# SiO2 (rutile): finding the thickness of a film with (100) faces that gives the wanted minimum direct gap

Here we look for a thickness of a film with (100) faces that brings the minimum direct gap of SiO2 (rutile) to 4.602 eV. The tolerance is 0.008 eV. The runs use PBE in GPAW 26.7.0 with local orbitals. Keep the available settings in mind. They are 4.2, 8.5, 12.7 and 16.9 Å, and nothing in between.

At 12.7 Å, the first run gives 4.452 eV. That is too low. One run does not tell us which way to go, so we try a second setting, 16.9 Å. It gives 4.448 eV.

The value moved away from the target. We turn around and try 8.5 Å. It gives 4.467 eV. We moved in the right direction but fell short. So we go on to 4.2 Å. It gives 4.605 eV. The search ends here, after four runs, since this result meets the target within the tolerance.